### The lattice parameter c of AlSbO3 (P4mm) as a function of pressure

This brief looks for the pressure at which AlSbO3 (P4mm) has a lattice parameter c of 4.3760 Å, to within 0.0040 Å. The calculations use LDA and are run with CP2K 2026.2. For reference, the available settings are 0, 0.5, 1 and 2 GPa, and no others.

Starting at 2 GPa, the calculation gives 4.2999 Å.

It is known that pressure usually shortens the lattice parameters. With the current value too low, the next setting to try is 0.5 GPa, which yields 4.3581 Å.

A linear estimate from the last two runs puts the target near 0.04 GPa. The closest setting that can be used is 0 GPa, and it gives 4.3758 Å.

That is close enough to the target of 4.3760 Å, and the search stops here.